I looked for one of 10 crystals of four elements with an effective hole mass of 0.880 mₑ within 0.100 mₑ, calculating the candidates one by one with GLLB-SC in GPAW. These calculations start from structures relaxed earlier with PBE.

Here are the band gaps of the candidates, as known from previous calculations:

| candidate | band gap (eV) |
|---|---|
| HfTi2GeO8 (Imm2) | 3.50 |
| MgZn2Cd3S6 (P3m1) | 2.78 |
| YAl4BN6 (P3m1) | 4.27 |
| Ca2WMoO8 (C2) | 5.32 |
| MgZnCdS3 (P3m1) | 3.08 |
| Li2TiPbO4 (I-4m2) | 1.27 |
| Mg4Zn4Te5Se3 (Pm) | 2.16 |
| Cd2PbSe2S (P-3m1) | 0.70 |
| Zn2Be2SeS3 (P3m1) | 3.37 |
| NaLiNb2O6 (R3) | 5.62 |

I chose candidates with one trend in mind: in earlier results for crystals of four elements, those with a larger band gap tend to have a larger effective hole mass.

First up was Cd2PbSe2S, at 0.549 mₑ. The value falls short, which calls for a larger band gap. Li2TiPbO4, with 1.27 eV, gave 0.833 mₑ. This crystal fits the target, so no further candidates needed checking.